This search looks for the biaxial strain in the (001) plane at which ZrHf3O8 (P-4m2) reaches a volume per atom of 10.841 Å³, within 0.030 Å³. I ran the calculations with PET-OMat-S in UPET 0.3.1. In this setup, runs are possible only at -3, -2, -1 and 0 %.

The first run, at 0 %, gave 11.325 Å³. At this point the result is too high. I know that stretching a crystal usually gives it more volume, so the next setting to try is -2 %. It gave 10.981 Å³. The linear estimate from the two latest runs is -2.8 %. Taking the nearest setting, -3 %, I obtained 10.822 Å³. The result lies within the tolerance of the target, so no further runs are needed.

Below I list the complete set of runs described so far, ordered as they were made.

```
strain (%)  volume per atom (Å³)
0                         11.325
-2                        10.981
-3                        10.822
```